**Controlling the film height of Sb2S3 (single layer) through the strain along a shortest lattice vector under uniaxial stress**

We searched for the strain along a shortest lattice vector under uniaxial stress that brought the film height of Sb2S3 (single layer) to 6.352 Å, within 0.006 Å, using PBEsol calculations performed with Quantum ESPRESSO 7.5. The grid of settings comprised 0, +1.2, +2.4 and +4.8 % only.

At +2.4 %, the initial calculation yielded 6.412 Å.

The value was too high. To establish which way to proceed, a second run was carried out at +4.8 %, with the result 6.353 Å.

The value was within the tolerance, and the search was complete after two runs.